The biaxial strain in the (0001) plane at which Mg2ZnO3 (P-3m1) attains a prescribed mean nearest-neighbour distance

The target is a mean nearest-neighbour distance of 2.0744 Å for Mg2ZnO3 (P-3m1), with a tolerance of 0.0010 Å. The biaxial strain in the (0001) plane is varied between runs, each calculated with r2SCAN in VASP. At settings other than -2.4, -1.6, -0.8 and 0 %, no runs could be done.

Starting at 0 %, one obtains 2.1007 Å. It is known that stretching a crystal usually moves its atoms apart. With the current value too high, the search therefore moves to -0.8 %, where the result is 2.0920 Å. A straight line fitted through the two latest points meets the target near -2.42 %. The closest setting available, -2.4 %, yields 2.0747 Å. This result is close enough to the target of 2.0744 Å, so the search stops here, after three runs in total.